Search over biaxial strain in the (0001) plane for the density of TaMoTe2S2 (P3m1)

Goal: find the biaxial strain in the (0001) plane at which the density of TaMoTe2S2 (P3m1) reaches 7.478 g/cm³, within 0.020 g/cm³. Calculated with PBE+D3(BJ) in VASP. The available settings are 0, +0.8, +1.6 and +2.4 %. Nothing in between can be run.

Initial setting 0 %. Got 7.785 g/cm³. +0.8 % is next, because stretching a crystal usually lowers its density and the value so far is too high. It gives 7.682 g/cm³. From a straight line through the last two results: about +2.38 %. Nearest setting, +2.4 %, gives 7.480 g/cm³. The result is within the tolerance. The search is finished after three runs.